For ReMoSe4 (P-6m2), the pressure is adjusted until the density comes to 8.1 g/cm³, within 0.1 g/cm³. The density is calculated with rev-vdW-DF2 in VASP 6.6.1. Runs are available only at 0, 1.5, 3 and 4.5 GPa.

At 3 GPa, the first run gives 8.7 g/cm³. So far the result is too high. Because pressure raises the density, the search moved to 1.5 GPa. That run gave 8.4 g/cm³.

A straight line through the last two results meets the target near 0.0 GPa. The run at 0 GPa gives 8.2 g/cm³. This is within the tolerance of the target, so the search stops.

The following table gives every run from the text above. The rows follow the order of the runs.

\begin{tabular}{lr}
\hline
pressure (GPa) & density (g/cm³) \\
\hline
3 & 8.7 \\
1.5 & 8.4 \\
0 & 8.2 \\
\hline
\end{tabular}